## Biaxial strain in the (001) plane as a handle on the density of VMnO4 (Cmmm)

For VMnO4 (Cmmm), the task is to tune the biaxial strain in the (001) plane until the density is 4.88 g/cm³ to within 0.01 g/cm³. The calculations were done with PBE in VASP. The calculations can only be done at -2, -1, 0, +1 and +2 %. Any answer has to come from that set.

The first setting tried is 0 %, which gives 4.82 g/cm³.

As the value is too low and stretching a crystal usually lowers its density, the search shifts to -2 %. That run gave 4.93 g/cm³.

Going by a straight line through the previous two points, the target should be near -1.1 %. At -1 %, the nearest setting on offer, the result is 4.88 g/cm³.

This one is inside the tolerance, which ends the search.